Calculations with PBEsol in VASP 6.6.1 are used to determine the biaxial strain in the (001) plane at which ScGa2InO6 (Cm) has a band gap of 1.897 eV, within 0.020 eV. Calculations are available only at 0, +1, +2 and +3 %, so the question can be answered only for these settings.

The first run, at 0 %, gives 2.263 eV. Because the opening run at the extreme end of the range already produced a value above the target, the search could move in one direction only. At +2 % the result was 2.042 eV. From a straight line through the latest two points, the target is expected at about +3.3 %. The next run therefore uses +3 %, the closest available setting, and yields 1.898 eV. That value is acceptable, and the search is complete.